# The mean nearest-neighbour distance of GaP (zinc blende) as a function of thickness of a film with (110) faces

The aim is the thickness of a film with (110) faces that brings the mean nearest-neighbour distance of GaP (zinc blende) to 2.3436 Å within 0.0020 Å. The calculations use PET-OMAD-S in UPET. Calculations are available only at 3.8, 9.6, 15.4 and 21.1 Å.

We begin at 15.4 Å, which gives 2.3386 Å. A single run leaves the direction open, and the value is below the target. We therefore calculate at 21.1 Å as well and obtain 2.3430 Å. This value falls within the tolerance, and no further runs are needed.